The aim was a minimum direct gap of 0.83 eV for AlIn2As3 (I-4m2), within 0.01 eV, by varying the strain along [110] under uniaxial stress. Calculations used GLLB-SC in GPAW 26.7.0. The structures used here had been relaxed with r2SCAN. Only -3, -2, -1 and 0 % are available as settings for the runs.

At 0 %, the result is 0.91 eV.
An extreme setting was tried first. It gave a value that was too high, which left settings on one side only. The second run, with -1 %, gave 0.87 eV.
The linear estimate is -2.0 %. The nearest setting we can use is -2 %. It gives 0.84 eV.
This lies within the tolerance, which ends the search after three runs.